The question is which of 11 crystals that contain scandium reaches a band gap of 1.932 eV, within 0.080 eV. Candidates are calculated one after another using PBE in FLEUR MaX-R8.1. These calculations use structures previously relaxed with PBEsol.

The table gives the mean atomic mass of each candidate, known in advance.

```
candidate,mean atomic mass (u)
ScAl2GaN4 (P-42m),28
Sc3Ga2InN6 (P2/m),39
Y2ScAlN4 (R-3m),38
YScAl2N4 (P1),30
ScAlGa2In2N6 (Cm),44
ScAlB2N4 (P3m1),19
ScNbSi4 (F222),42
ScS (rock salt),39
LiScS2 (R-3m),29
La3ScC (Pm-3m),95
ScAlAs2 (P4/mmm),55
```

Among crystals that contain scandium, a higher mean atomic mass has mostly gone with a smaller band gap in earlier results, so that guides which candidate to try.

The search begins with LiScS2, whose band gap is 1.424 eV.

That is below the target, so the next candidate should have a lower mean atomic mass: ScAlB2N4, whose mean atomic mass is 19 u. It gives 1.971 eV.

Close enough to 1.932 eV, so this crystal is the one looked for.